We want to find the thickness of a film with (11-20) faces at which ZnO (wurtzite) has a mean nearest-neighbour distance of 1.914 Å, give or take 0.001 Å. The runs use Tersoff in LAMMPS. The set of settings that can be run is fixed to 4.9, 6.6, 8.2 and 9.9 Å.

At 6.6 Å, the first calculation comes out at 1.917 Å. Too high so far. A second run at 8.2 Å will show which direction to take, and it gives 1.929 Å. Since the value moved away from the target, we switch direction and calculate at 4.9 Å, which gives 1.914 Å. That is close enough to 1.914 Å, and the search ends after three runs.

Every run so far appears in the table below, in the order in which it was made.

```
thickness (Å),mean nearest-neighbour distance (Å)
6.6,1.917
8.2,1.929
4.9,1.914
```